The question here is which of 14 crystals of four elements reaches a transverse speed of sound of 1.781 km/s, within 0.090 km/s. Candidates are calculated one after the other with MACE-MPA-0+D3(BJ), using MACE. Previous calculations provide the volume per atom of each candidate. They are summarised in the table below.

```
candidate            volume per atom (Å³)
AlInCdO4 (R3m)                     12.434
Ba2HfTiO6 (P4/mmm)                 13.734
Sr2HfPbO6 (P4/m)                   14.334
Sc2GaInO6 (R3)                     11.541
ScAlIn2O6 (P-6m2)                  12.051
Na2BiSbO4 (C2)                     15.071
Sr6GeSnO2 (Pmma)                   25.665
SiGe2Sn3N8 (Pm)                    14.216
CsRb3As4O8 (Pm)                    20.385
NaLiTa2O6 (Fm-3m)                  12.368
Sr2TaBiO6 (P2_1/c)                 14.808
Sr2Ca2As2O (I4/mmm)                25.469
ScAlGa2N4 (P-42m)                  11.818
Zn2AlGa3O8 (R-3m)                  10.354
```

Among crystals of four elements, earlier results suggest that the transverse speed of sound mostly falls as the volume per atom rises. The search uses this to choose the next candidate.

First, Sr2TaBiO6 is calculated. Its transverse speed of sound is 2.558 km/s.

Too high, so the next choice is CsRb3As4O8, whose volume per atom is larger (20.385 Å³). The result is 1.518 km/s.

To bring the result up, the search picks a crystal with a smaller volume per atom: Na2BiSbO4 (15.071 Å³). It gives 2.124 km/s.

This search did not find a matching crystal in three runs. Its results, read together with the search rule, place the wanted volume per atom between 15.071 Å³ and 20.385 Å³. No untried candidate has a volume per atom within those bounds. The closest value obtained was 1.518 km/s, for CsRb3As4O8.